Search over pressure for a prescribed band gap in CaS (rock salt)

The aim is to find the pressure at which the band gap of CaS (rock salt) equals 2.191 eV to within 0.010 eV. Calculations were performed with PBEsol in Elk 10.4.9. All crystal structures were relaxed beforehand with r2SCAN. The computed settings are restricted to 0, 1.5, 3 and 6 GPa.

A first run was made at 0 GPa. It gives 2.245 eV.

A value that is too high at the very end of the range leaves only the settings on one side to be tried, and the search accordingly moved to 1.5 GPa, where the result was 2.190 eV.

This is within the tolerance, and the search ends after two runs.